**Screening crystals of space group Immm by bulk modulus**

This part records a search among 12 crystals of space group Immm for a bulk modulus of 59.2 GPa, within 8.0 GPa. Each candidate was calculated on its own with PET-OMat-S in UPET 0.3.1.

From earlier calculations I already have the mean nearest-neighbour distance of every candidate. They are listed here:

| candidate | mean nearest-neighbour distance (Å) |
|---|---|
| Al6Co | 2.649 |
| Ti3NbO8 | 1.987 |
| Ni4Pd | 2.467 |
| Zr2HfTi2N5 | 2.204 |
| KNaCr2F8 | 2.022 |
| Sc2ZrN3 | 2.266 |
| CdPb2S3 | 2.826 |
| Ni3Pd2 | 2.496 |
| NiAg2 | 2.722 |
| HfTi4N5 | 2.132 |
| CoNi2Sn6 | 2.690 |
| Mg2ZnTeSe2 | 2.743 |

Among crystals of space group Immm, the earlier calculations mostly pair a larger mean nearest-neighbour distance with a lower bulk modulus. I applied this rule only to crystals of space group Immm when choosing the next candidate.

1. First I calculated Ni4Pd and got 191.9 GPa.
2. That is too high, so I moved to a crystal with a larger mean nearest-neighbour distance: CdPb2S3, at 2.826 Å. It gave 53.7 GPa.

With this result within the tolerance, the search is over after two runs, and this is the crystal I was after.